Target: a minimum direct gap of 4.337 eV ± 0.050 eV for MgS (rock salt). Setting varied: pressure. Method: PBE, run in GPAW 26.7.0. Before these calculations, each structure was relaxed with PBEsol. The accessible settings are limited to 0, 3, 6, 9 and 12 GPa.

Starting at 0 GPa, the result is 3.772 eV. Since the first run sat at one end of the range and came out too low, only the settings on the opposite side are left. 3 GPa is next and gives 4.064 eV. A straight line through the last two runs reaches the target at about 5.8 GPa. The nearest available setting is 6 GPa, which gives 4.332 eV. This lies within the tolerance of the target, so no further run is needed. Total: three runs.

Every run made so far is collected below, earliest first.

| pressure (GPa) | minimum direct gap (eV) |
|---|---|
| 0 | 3.772 |
| 3 | 4.064 |
| 6 | 4.332 |